The aim is to identify, among 10 films that contain niobium, a crystal whose density of states near the Fermi level is 1.12 states/eV per atom within 0.03 states/eV per atom. Calculations with r2SCAN in the unnamed code are performed on one candidate at a time. Earlier calculations provide the mean nearest-neighbour distance of each candidate, as listed in the following table.

| candidate | crystal structure | film | mean nearest-neighbour distance (Å) |
|---|---|---|---|
| Nb3Si3SnAs2(100) | – | 10 Å, Sn at the surface | 2.5896 |
| NbW2Mo(001) | – | 9 Å, Nb at the surface | 2.6787 |
| TiTaNb2C4(110) | P4mm | 11.1 Å | 2.1414 |
| Ta9Nb2(111) | – | 10 Å, Nb at the surface | 2.7286 |
| HfNb2VC4(11-20) | R3m | 6.3 Å | 2.0555 |
| TaNbVWO8(100) | Imm2 | 10.0 Å | 1.9078 |
| Nb2AsP(010) | Imm2 | 6.9 Å | 2.5054 |
| NbN(110) | zinc blende | 8.4 Å | 1.9746 |
| TiNbC(11-20) | P3m1 | 7.6 Å | 2.0733 |
| Nb8Au(101) | I4/mmm | 9.5 Å | 2.7205 |

In films that contain niobium, a larger mean nearest-neighbour distance has usually been associated with a higher density of states near the Fermi level. This observation, limited to films that contain niobium, guides the order in which candidates are examined.

For Nb2AsP(010), the first candidate, the density of states near the Fermi level is found to be 0.52 states/eV per atom. Since the value falls short of the target, the search turns to a crystal with a larger mean nearest-neighbour distance, namely Ta9Nb2(111) (2.7286 Å). The result is 1.10 states/eV per atom. The result matches the target of 1.12 states/eV per atom, so this crystal is the one sought, found after two runs.